Finding a wanted ionisation energy among films with (10-10) faces

I used LDA in GPAW 26.7.0 to find which of 12 films with (10-10) faces reaches an ionisation energy of 6.059 eV. The tolerance was 0.060 eV, and each run covered one candidate. I took structures that had already been relaxed with PBE. The band gap of every candidate is already known from earlier calculations. I have listed them below.

```
candidate,crystal structure,film,band gap (eV)
BN(10-10),wurtzite,6.6 Å,4.33
MgZnO2(10-10),R-3m,4.4 Å,0.88
GaSb(10-10),wurtzite,15.2 Å,0.31
Al6As5P(10-10),P31m,18.1 Å,1.43
GaP(10-10),wurtzite,13.4 Å,1.32
CdSe(10-10),wurtzite,3.8 Å,1.76
Zn3TeS2(10-10),–,"10 Å, Te at the surface",0.69
NaS(10-10),P-62m,17.7 Å,0.21
Si(10-10),R-3,"8.9 Å, H-capped",0.74
SiC(10-10),wurtzite,"5.4 Å, H-capped",3.46
MgZnSe2(10-10),P6_3mc,3.6 Å,2.42
GaN(10-10),wurtzite,5.6 Å,1.83
```

The choice was guided by earlier results for films with (10-10) faces. In those, a larger band gap mostly came with a higher ionisation energy.

SiC(10-10) came first. Its ionisation energy is 5.119 eV.

Too low, so I picked BN(10-10), whose band gap is larger at 4.33 eV. Its result is 6.040 eV.

That settles it, after two runs in total.